At what share of Te replaced by S does CdTe (zinc blende) reach a transverse speed of sound of 1.595 km/s, to within 0.010 km/s? Calculations with PBE in VASP 6.6.1 can settle this. The settings available are 0, 25, 50, 75 and 100 %. No other values can be run.

Starting at 50 %, the run gives 1.675 km/s.

Too high, but a single run doesn't show the trend. A second run at 0 % gives 1.557 km/s.

Drawing a straight line through the last two points puts the target near 16 %. The closest setting I can use is 25 %, and it gives 1.591 km/s.

That is within the tolerance, so the search stops here.